At which pressure does the band gap of TiGe2O6 (C222) equal 4.19 eV, within 0.01 eV? The question is answered by PBEsol calculations in VASP. The setting can take only the values 0, 2.5, 5 and 7.5 GPa, and no others are available for calculation.

The initial run is made at 0 GPa and gives 4.10 eV. The value from the first run was too low, and that run already used an extreme setting. So the search can only go one way. 5 GPa comes next and gives 4.25 eV. A straight line through the last two runs reaches the target at about 3.0 GPa. The nearest available setting, 2.5 GPa, gives 4.19 eV. This result lies within the tolerance, and the search ended.